Calculations with PBEsol in VASP are used to find the pressure at which the maximum atomic spin moment of CoRh (R-3m) comes to 1.560 μB, within 0.010 μB. The available runs cover 0, 4, 8 and 12 GPa and nothing in between.

Starting from 0 GPa, the calculation gives 1.724 μB. The search began at one boundary of the settings, where the value proved too high. Moving to the only side left, it tries 4 GPa and finds 1.652 μB. Treating the change between the last two runs as linear, we expect the target near 9.1 GPa. The run at 8 GPa, the nearest available, gives 1.554 μB. With the target reached within the tolerance, no further runs are needed. In total the search took three runs.